We want to find the biaxial strain in the (100) plane that brings the minimum direct gap of HfSeS (P2/m) to 0.41 eV, with a tolerance of 0.02 eV, using PBE+D3(BJ) calculations in GPAW. Runs are available only at -1.5, 0, +1.5 and +3 %, and no intermediate settings may be used.

Starting at 0 %, we find 0.65 eV. This is too high, and a single run does not tell us which way to go, so we make a second run at +3 %. It gives 0.73 eV. Since the value moved away from the target, we go to -1.5 % on the other side instead and find 0.41 eV. Since this is close enough to the target of 0.41 eV, no further runs are needed.